Using PBEsol in the unnamed code, the electron affinity is calculated for candidates from 10 films with (10-10) faces in turn until one lies within 0.100 eV of 4.047 eV.

For each candidate, the band gap from earlier calculations is given below.

```json
[
  {"candidate": "CdO(10-10)", "crystal structure": "wurtzite", "film": "9.4 Å", "band gap (eV)": 0.364},
  {"candidate": "WTeO6(10-10)", "crystal structure": "R-3", "film": "4.4 Å", "band gap (eV)": 1.149},
  {"candidate": "Ga4BN5(10-10)", "crystal structure": "–", "film": "14 Å, B at the surface", "band gap (eV)": 1.878},
  {"candidate": "AlGa3In2N6(10-10)", "crystal structure": "P31m", "film": "14.8 Å", "band gap (eV)": 1.236},
  {"candidate": "InAs(10-10)", "crystal structure": "wurtzite", "film": "11.2 Å", "band gap (eV)": 0.583},
  {"candidate": "SrCa2F6(10-10)", "crystal structure": "P-3m1", "film": "13.6 Å", "band gap (eV)": 5.817},
  {"candidate": "Li2HCl(10-10)", "crystal structure": "R-3m", "film": "4.8 Å", "band gap (eV)": 3.462},
  {"candidate": "Al3GaB2N6(10-10)", "crystal structure": "–", "film": "9 Å, B at the surface", "band gap (eV)": 3.223},
  {"candidate": "MgZnSe2(10-10)", "crystal structure": "R-3m", "film": "7.7 Å", "band gap (eV)": 0.320},
  {"candidate": "AlAgO2(10-10)", "crystal structure": "P6_3/mmc", "film": "12.5 Å", "band gap (eV)": 1.156}
]
```

The candidates are films with (10-10) faces. For such films with (10-10) faces, earlier results link a larger band gap with a smaller electron affinity in most cases. The choice relies on this link.

1. For the first candidate, AlGa3In2N6(10-10), the electron affinity comes out as 4.242 eV.
2. The result is too high, so the next candidate has a larger band gap: Ga4BN5(10-10), at 1.878 eV. It gives 4.040 eV.

This crystal meets the target, which ends the search.